## Crystals of space group P-3m1 with a prescribed effective hole mass

Problem: which of 11 crystals of space group P-3m1 has an effective hole mass of 3.415 mₑ, within 0.080 mₑ? The effective hole mass is calculated with WC in FLEUR, one candidate at a time. The geometries come from an earlier relaxation with PBEsol.

Previous calculations provide the band gap of all candidates. They are collected in the following table.

| candidate | band gap (eV) |
|---|---|
| Sc2GaN3 | 0.7 |
| Sc2InN3 | 1.0 |
| GdLuO3 | 3.2 |
| CaBe2As2 | 0.6 |
| BaCa2S3 | 1.9 |
| ScGa2InO6 | 2.1 |
| Lu2GaInO6 | 1.1 |
| Sc2AlN3 | 0.3 |
| CaMg2Sb2 | 0.7 |
| Ga2InBiO6 | 0.8 |
| Li5AgCl6 | 3.2 |

Within crystals of space group P-3m1, earlier results show that candidates with a larger band gap mostly have a larger effective hole mass. The next candidate is chosen accordingly. For CaBe2As2, the first candidate, the calculated effective hole mass is 0.216 mₑ. Too low, so a larger band gap is chosen: Li5AgCl6, at 3.2 eV. Result: 3.469 mₑ. The tolerance is met, and the search ends with this crystal.